Searching crystals of space group Pmm2 for a target minimum direct gap

The search covers 10 crystals of space group Pmm2. The goal is a minimum direct gap of 1.600 eV, within 0.070 eV. Each candidate is calculated in turn with PBEsol in the unnamed plane-wave code. Earlier calculations provide the volume per atom of every candidate. The table shows them.

| candidate | volume per atom (Å³) |
|---|---|
| Al2In4AsP5 | 24.018 |
| ZrTiGePbO6 | 13.398 |
| Al3InAsP3 | 22.178 |
| ZrHf2TiO8 | 10.679 |
| ZrTi3O8 | 10.792 |
| Al6Sb3AsP2 | 24.931 |
| Al3InP4 | 21.557 |
| Hf3SnO8 | 11.120 |
| Hf2TiGeO8 | 10.396 |
| Mg2TiSnO6 | 13.095 |

In crystals of space group Pmm2, volume per atom and minimum direct gap mostly move in opposite directions, according to earlier results. So a larger volume per atom points to a smaller minimum direct gap. This guides the choice. First comes Al6Sb3AsP2, with a minimum direct gap of 0.791 eV. The result lies below the target. Next is Al3InP4, with a smaller volume per atom of 21.557 Å³. It gives 1.417 eV. This is below the target. A candidate with a smaller volume per atom is needed, and ZrTiGePbO6 (13.398 Å³) is chosen. It gives 2.707 eV. The search ends without a match. The results so far and the rule behind the search put the wanted volume per atom between 13.398 Å³ and 21.557 Å³. No untried candidate falls in that range. The closest result was for Al3InP4, at 1.417 eV.